For BiSbSe3 (single layer), the biaxial strain in its plane is sought at which the minimum direct gap equals 1.14 eV within 0.01 eV. The search uses HSEsol as implemented in VASP 6.6.1. Each structure had already been relaxed with PBE, and these calculations were performed on the resulting geometries. It should be borne in mind that the workflow permits runs at 0, +1, +2 and +3 % alone.

The first run, at 0 %, gives 1.26 eV. Next is +1 %, which gives 1.20 eV. It was chosen because the first run, at an extreme of the range, gave a value above the target, so only one side of the range was left to search. On a linear estimate from the two most recent runs, the target lies near +2.0 %. A run at +2 %, the nearest available setting, gives 1.14 eV. The target is reached to within tolerance, and the search ends.

The runs described above are listed in the table below in the order in which they were carried out.

```
strain (%)  minimum direct gap (eV)
0                              1.26
1                              1.20
2                              1.14
```